Task: find the biaxial strain in the (110) plane at which the strain normal to the plane of IrRuO4 (P-42_1m) reached 0.92 %, within 0.20 %. Calculations were run with PBEsol in VASP 6.6.1. Settings available for the runs: -3, -1.5, +1.5 and +3 %. Nothing in between could be run.

First run at +1.5 %: -0.74 %. Result too low. Because a crystal that is stretched in a plane usually gets thinner across it, the search moved to -1.5 %, which returned 0.80 %. This result was close enough to the target of 0.92 %, within the tolerance, and the search was finished.